### Finding a target elastic constant C11 among crystals of space group R3m

Which of 13 crystals of space group R3m has an elastic constant C11 of 211.4 GPa, within 10.0 GPa? I calculated the elastic constant C11 with MACE-MPA-0 in MACE, one candidate at a time.

Values of the mean nearest-neighbour distance from earlier calculations are available for all candidates. They are listed here.

| candidate | mean nearest-neighbour distance (Å) |
|---|---|
| LaLuBiSb | 3.145 |
| Al2NiAg | 2.590 |
| Mg3Cd2Te2Se3 | 2.686 |
| Ti2TaNbCo8 | 2.492 |
| Al2Cd3O6 | 2.040 |
| Zr3Hf2Pb5O15 | 2.133 |
| Zn4CdO5 | 2.015 |
| BaZrHfSnO6 | 2.170 |
| MgMnSeS | 2.656 |
| MnCrTe2 | 2.739 |
| AlIn4As5 | 2.613 |
| TiMoN | 2.078 |
| Ni3Cu3Sn2 | 2.574 |

For crystals of space group R3m, earlier results indicate that a larger mean nearest-neighbour distance mostly goes with a smaller value of elastic constant C11, and I chose the candidates with this in mind. My first calculation was for Zr3Hf2Pb5O15. The result is 227.3 GPa. Since the result is too high, the next candidate has a larger mean nearest-neighbour distance. I chose Ti2TaNbCo8 (2.492 Å), which gives 315.5 GPa. The rule of thumb failed for Ti2TaNbCo8, whose result moved away from the target. The mean nearest-neighbour distance is not the only factor, so I went on with the search. Since the result is too high, the next candidate has a larger mean nearest-neighbour distance. I chose Mg3Cd2Te2Se3 (2.686 Å), which gives 62.8 GPa. The linear estimate from the last two results is a mean nearest-neighbour distance of about 2.572 Å. Among the remaining crystals, Ni3Cu3Sn2 with 2.574 Å is nearest, and its result is 210.0 GPa. I therefore take this crystal as the answer to the search, after four runs in total.